The biaxial strain in its plane at which CrPSe4 (single layer) reaches a target band gap

Using HSE06 in VASP 6.6.1, we look for the biaxial strain in its plane at which the band gap of CrPSe4 (single layer) comes to 1.307 eV, with a tolerance of 0.020 eV. For the geometry, we rely on a prior relaxation with PBEsol. We can only run the calculations at 0, +1.5, +3 and +6 %.

At 0 %, our first run yields 1.148 eV. I start at one end of the range, and the result falls short. This leaves settings on one side only. With +1.5 %, the value becomes 1.196 eV.

Drawing a straight line through the last two results, we place the target at about +5.0 %. At +6 %, the nearest setting we can use, the result is 1.349 eV. The runs at +1.5 % and +6 % fall on opposite sides of the target. We try +3 % in between and get 1.242 eV. Settings +3 % and +6 % sit next to each other, and their results enclose 1.307 eV. Neither one is close enough, so the search ends without a match. The nearest result comes from +6 % (1.349 eV). Interpolating linearly between them gives about +4.8 %.

To keep track of the steps, the table below sets out every run in the order in which it happens.

| strain (%) | band gap (eV) |
|---|---|
| 0 | 1.148 |
| 1.5 | 1.196 |
| 6 | 1.349 |
| 3 | 1.242 |